## Solving for the pressure at which TiSi2 (Fddd) reaches a target entropy at 298 K

We seek the pressure at which TiSi2 (Fddd) has an entropy at 298 K of 19.30 J/(K·mol of atoms), within 0.10 J/(K·mol of atoms). The calculations use PET-OMAD-S in UPET. We can run the calculation at 0, 4, 8 and 12 GPa, and at no other setting.

At 0 GPa, the first run yields 21.20 J/(K·mol of atoms). An extreme setting was tried first. The value there is too high. Only one direction is left open. Setting 4 GPa is run next. It yields 20.22 J/(K·mol of atoms). A linear estimate puts the target at about 7.8 GPa. The closest setting we can use is 8 GPa. This yields 19.34 J/(K·mol of atoms). This matches the target of 19.30 J/(K·mol of atoms) within the tolerance. The search ends after three runs.

Each run described above appears once in the next table. The rows follow the order of the calculations.

```
pressure (GPa)	entropy at 298 K (J/(K·mol of atoms))
0	21.20
4	20.22
8	19.34
```